## Matching a target ionisation energy within a set of films with (100) faces

We search 15 films with (100) faces for an ionisation energy of 5.42 eV, within 0.09 eV, and calculate the ionisation energy for one candidate at a time with PBEsol in GPAW. We first relax all structures with r2SCAN and then carry out the calculations on them.

Each candidate's band gap is known from earlier calculations. The values are as follows.

```
candidate       crystal structure    film  band gap (eV)
B3P2N(100)                   Imm2   7.5 Å          0.840
SnSiO4(100)               P-42_1m   9.1 Å          1.874
Li2GeO3(100)               Cmc2_1  14.5 Å          3.829
SiGeO4(100)                  P2_1   4.3 Å          4.402
Cd3SeS2(100)                 Imm2   6.3 Å          1.682
ZrHfTi2O8(100)               Imm2  10.1 Å          1.768
CaSO4(100)                   Cmcm  10.5 Å          5.636
AlGa4P5(100)                 Imm2   3.9 Å          2.009
AlGa2P3(100)                   C2   5.8 Å          0.502
InTlS2(100)                I4/mcm   7.7 Å          1.279
Cd2Sn3O8(100)                C2/m  10.6 Å          1.664
Ga2InAs2P(100)               Imm2   6.1 Å          0.469
Cd2TeSe(100)               P4/nmm   4.2 Å          0.727
PbHBrO(100)                  Pnma   3.6 Å          2.643
Ga2O3(100)                   C2/m  11.9 Å          2.109
```

Earlier results for films with (100) faces show that those with a larger band gap mostly have a higher ionisation energy. I use this to guide the choice.

The first candidate is Cd2Sn3O8(100), and its ionisation energy is 6.34 eV. With the result above the target, we turn to a smaller band gap. The candidate Ga2InAs2P(100) has a band gap of 0.469 eV and gives 5.14 eV. A straight line through the last two results places the target at a band gap of about 0.748 eV. Of the remaining candidates, Cd2TeSe(100) comes closest (0.727 eV), and it gives 4.78 eV. The rule of thumb fails for Cd2TeSe(100), whose result lies further from the target. Clearly the band gap does not tell the whole story, and the search goes on. Since the last value is too low, the next candidate is InTlS2(100), with a larger band gap of 1.279 eV. We obtain 5.97 eV. We fit a straight line to the last two results and obtain a band gap of about 1.024 eV for the target. The closest remaining candidate, B3P2N(100) with 0.840 eV, gives 5.46 eV. That is close enough to 5.42 eV, and the search ends with this crystal.